Which of 13 crystals that contain sulfur has a formation energy of −0.9973 eV/atom, within 0.0800 eV/atom? Candidates are calculated one after another with SevenNet-l3i5, run in SevenNet.

Values of volume per atom from earlier calculations are given for each candidate in the table below.

```json
[
  {"candidate": "CaSO4", "structure": "Cmcm", "volume per atom (Å³)": 13.2},
  {"candidate": "Y3ScS4", "structure": "Pm-3m", "volume per atom (Å³)": 20.4},
  {"candidate": "Hg6Se5S", "structure": "R3", "volume per atom (Å³)": 30.2},
  {"candidate": "LaS", "structure": "rock salt", "volume per atom (Å³)": 25.4},
  {"candidate": "Hf2Sn2S5O3", "structure": "Cm", "volume per atom (Å³)": 19.1},
  {"candidate": "Sr2Au2SeSF2", "structure": "P4mm", "volume per atom (Å³)": 19.8},
  {"candidate": "InBSF4", "structure": "F-43m", "volume per atom (Å³)": 13.8},
  {"candidate": "CaSO4", "structure": "Pmn2_1", "volume per atom (Å³)": 13.7},
  {"candidate": "PbSeS", "structure": "P4/mbm", "volume per atom (Å³)": 26.1},
  {"candidate": "AlGa2InS6", "structure": "Cm", "volume per atom (Å³)": 22.4},
  {"candidate": "Zr2HfTiS6O2", "structure": "C2", "volume per atom (Å³)": 22.6},
  {"candidate": "Hg4TeS3", "structure": "I-42m", "volume per atom (Å³)": 29.2},
  {"candidate": "La2TiCoS6", "structure": "Fm-3m", "volume per atom (Å³)": 19.8}
]
```

Earlier results for crystals that contain sulfur show that those with a larger volume per atom mostly have a higher formation energy. This was used to guide the choice.

CaSO4 (Pmn2_1) is calculated first. Its formation energy comes out as −2.1804 eV/atom. The result is too low, so a crystal with a larger volume per atom is taken next: AlGa2InS6, with 22.4 Å³. It gives −0.6795 eV/atom. A straight line through the last two results puts the target at a volume per atom of about 20.6 Å³. Of those left, Y3ScS4 comes nearest (20.4 Å³) and gives −1.9591 eV/atom. The search is closed with no result. The results and the guiding rule place the volume per atom of the wanted crystal between 20.4 Å³ and 22.4 Å³. None of the candidates not yet tried has a volume per atom in that range. The closest was AlGa2InS6, with −0.6795 eV/atom.